Which of 13 crystals that contain strontium has a band gap of 7.71 eV, within 0.10 eV? To find out, the band gap was calculated for one candidate after another with r2SCAN+D3(BJ) in the unnamed code.

Values of the formation energy from earlier calculations are available for all the candidates and are listed in the table.

| candidate | structure | formation energy (eV/atom) |
|---|---|---|
| SrO | rock salt | −3.05 |
| Sr2ZrTiO6 | I4/m | −3.56 |
| Sr2ZrPdO6 | Fm-3m | −2.67 |
| Sr2ZnMoO6 | I4/m | −2.63 |
| Sr4Bi2PN | Amm2 | −0.86 |
| SrCa3Nb2O9 | P-3m1 | −3.07 |
| BaSr2O3 | Cmcm | −2.89 |
| SrO | P6_3/mmc | −2.95 |
| SrCa2F6 | I4/mmm | −4.27 |
| BaSrZn2S2O2 | Amm2 | −2.10 |
| SrHfO3 | P4/mbm | −3.69 |
| SrBiAsO6 | P312 | −1.73 |
| Ba2Sr2CaO5 | Cm | −2.94 |

Previous results indicate that, for crystals that contain strontium, those with a higher formation energy tend to have a smaller band gap. I used this to select the candidates.

I began with Sr2ZrPdO6, which gives 1.77 eV. The value is below the target, so the next candidate has a lower formation energy. This is SrCa2F6 (−4.27 eV/atom), which gives 7.77 eV. This lies close enough to the target of 7.71 eV, so the search ended with this crystal after two runs.